The question was which of 10 crystals of three elements had a maximum zone-centre phonon frequency without LO shift of 256 cm⁻¹, within 20 cm⁻¹. We calculated the maximum zone-centre phonon frequency without LO shift one candidate at a time, with PBE in VASP. Here is the mean nearest-neighbour distance for each candidate, as known from earlier calculations.

\begin{tabular}{lr}
\hline
candidate & mean nearest-neighbour distance (Å) \\
\hline
Mg2CuAg (P4/mmm) & 2.783 \\
Sr3CaSe4 (Cmmm) & 3.084 \\
Ag2SiF6 (Fm-3m) & 1.958 \\
ScCd2Ru (Heusler) & 2.899 \\
Sr3SbN (Pm-3m) & 2.824 \\
Pt3IrSi4 (Pm) & 2.426 \\
LiAg2Sb (Heusler) & 2.931 \\
ZrHf3O8 (P-4m2) & 2.068 \\
HfMoC (P3m1) & 2.187 \\
Pb2SeS (R-3m) & 3.037 \\
\hline
\end{tabular}

We relied on a trend from earlier results for crystals of three elements: a larger mean nearest-neighbour distance mostly came with a lower maximum zone-centre phonon frequency without LO shift.

Our first calculation was for Ag2SiF6 and gave a maximum zone-centre phonon frequency without LO shift of 683 cm⁻¹.

The value was too high. Next came Sr3SbN, a crystal with a larger mean nearest-neighbour distance (2.824 Å), and it gave 230 cm⁻¹.

A straight line through the last two results put the target at a mean nearest-neighbour distance of about 2.774 Å. Of the crystals left, Mg2CuAg came nearest, with 2.783 Å, and it gave 260 cm⁻¹.

So this was the crystal we had been looking for.